To find which of 9 crystals of space group Cm reaches a volume per atom of 12.333 Å³ (within 0.700 Å³), candidates were run one by one with MACE-MPA-0 in MACE. Known values of mean atomic mass for all candidates are given in the following table.

| candidate | mean atomic mass (u) |
|---|---|
| GaIn3Sb4 | 112.65 |
| AlNiAg3 | 81.86 |
| SiGe2C3 | 34.90 |
| AlGa2InPN3 | 44.28 |
| Al2Ga6As7P | 64.23 |
| Ba3SrBr4O2 | 85.12 |
| Sn2Pb3SeS4 | 106.62 |
| Zn2CdTe2Se | 96.22 |
| AlGa3In2As6 | 76.28 |

As earlier results for crystals of space group Cm show, a higher mean atomic mass usually means a larger volume per atom. Candidates are chosen with this in mind.

A first calculation for Ba3SrBr4O2 returns 32.114 Å³. Next, SiGe2C3, picked for its lower mean atomic mass of 34.90 u because the last value was too high. It returns 12.091 Å³. The crystal meets the requirement, so no further candidates are checked. Total: two runs.